The task: find one of 13 crystals that contain nitrogen whose minimum direct gap is 0.76 eV, within 0.06 eV. We calculate candidates one by one with PBE in GPAW. The geometries are those relaxed with PBEsol, not with the method used for the values.

We already know the mean atomic mass for each candidate:

```
candidate,mean atomic mass (u)
AlGa7N8 (P-4m2),39.2
Al3Ga3InN7 (Cm),35.9
Ge2SnN4 (Cc),45.7
YGa3In2N6 (P3m1),51.0
Ga3InN4 (P3m1),47.5
Ge2SiN4 (P2_1/m),32.8
Cu4NCl (P-43m),50.6
NbNO (I4_1md),41.0
LiFeN (P6_3mc),25.6
YGa2In3N6 (Amm2),54.7
Ge2SnN4 (R3m),45.7
GaInN2 (R-3m),53.1
YGaInN3 (C2/m),52.6
```

Among crystals that contain nitrogen, a higher mean atomic mass mostly goes with a smaller minimum direct gap, as earlier results show. This guides our next pick.

1. NbNO goes first. It gives 1.46 eV.
2. Above the target. Next comes Cu4NCl, with a higher mean atomic mass of 50.6 u. It gives 0.98 eV.
3. We need a lower value, so we move to a higher mean atomic mass. GaInN2 has 53.1 u and gives 0.73 eV.

So this crystal is the one we want. The search ends.